### Finding the strain along [100] under uniaxial stress at which B2SbAs (Cm) reaches a target minimum direct gap

The task is to bring the minimum direct gap of B2SbAs (Cm) to 1.28 eV, within 0.01 eV, by changing the strain along [100] under uniaxial stress. Each run is a G0W0@r2SCAN calculation in VASP. We did not relax the structures again. They had been relaxed with HSE06 before. The choice is limited to 0, +1, +2 and +3 %. A run at a setting in between is not possible.

Our first calculation is at +3 %. It yields 1.16 eV. The first run already sat at an end of the range and came out too low. So the search can only move in one direction. We try +1 % next. It gives 1.28 eV. This meets the target. At +1 %, the value is 1.28 eV. The search took two runs.